For CoPd4PtSi3 (Pm), the task is to locate the share of Si replaced by Ge that gives a lattice parameter a of 6.8986 Å, with a tolerance of 0.0300 Å. The runs are done with PBEsol in VASP. We cannot choose the setting freely, because runs are possible only at 0, 33.3, 66.7 and 100 %.

A first calculation at 0 % yields 6.3788 Å. Since the first run, made at the end of the range, gave a value that was too low, every setting that could raise it lies on the same side. We take 66.7 % next and find 6.5045 Å. That step was not large enough, although the direction was correct. At 100 %, further along, the result is 6.8935 Å. This agrees with the target within the tolerance, which concludes the search.